**Finding the share of Sn replaced by Ag that gives In2AuSn2 (I4mm) a chosen lattice parameter b**

Using PET-OMAD-S in UPET, we search for the share of Sn replaced by Ag at which the lattice parameter b of In2AuSn2 (I4mm) comes to 4.466 Å, allowing a deviation of 0.010 Å. The calculations cover only the settings 0, 25, 50 and 75 %.

A first calculation at 50 % returns 4.575 Å.

The result lies above the target. Since a single run does not show the direction, we try 0 % next and obtain 4.716 Å.

Drawing a straight line through the last two results, we expect the target at about 89 %. The nearest setting we can use is 75 %, which yields 4.469 Å.

This lies within the tolerance, and the search ends after three runs.